Searching point defects in crystals that contain yttrium for a target maximum gap near the Fermi level

Which of 12 point defects in crystals that contain yttrium has a maximum gap near the Fermi level of 3.4 eV, within 0.1 eV? Candidates are calculated one at a time with PBEsol using GPAW. Earlier calculations give the distance to the site's neighbours for every candidate. They are listed here.

```
candidate,crystal structure,defect,mean distance to neighbours (Å)
YAl3O6,R3,8.33% Ge,2.070
Y2Ti2O7,Fd-3m,"S-doped, cell of 44 atoms",2.499
YPtSb,half-Heusler,25% Ge,2.778
LaYAl2O6,R32,"Sn-doped, cell of 40 atoms",2.132
NaLiY2S4,C2/m,12.5% Hf,2.573
YPO4,I4_1/amd,"As-doped, cell of 36 atoms",1.698
YNbO4,P2/c,"W-doped, cell of 24 atoms",1.897
YScAl4N6,Cm,"Ge-doped, cell of 36 atoms",2.394
YF3,ReO3 type,"In-doped, cell of 32 atoms",2.102
YTaO4,P2/c,25% Hf,2.204
LiYSe2,R-3m,14.3% Zr,2.721
YVO4,I4_1/amd,"Hf-doped, cell of 36 atoms",1.927
```

The choice of candidate relies on earlier results for point defects in crystals that contain yttrium. In those results, the maximum gap near the Fermi level is mostly smaller where the distance to the site's neighbours is larger.

The search starts with NaLiY2S4 with 12.5% Hf. The result is 1.9 eV. This is too low. So a crystal with a smaller distance to the site's neighbours is next: YTaO4 with 25% Hf, with 2.204 Å. It gives 3.4 eV. This crystal reaches 3.4 eV within the tolerance. The search stops here.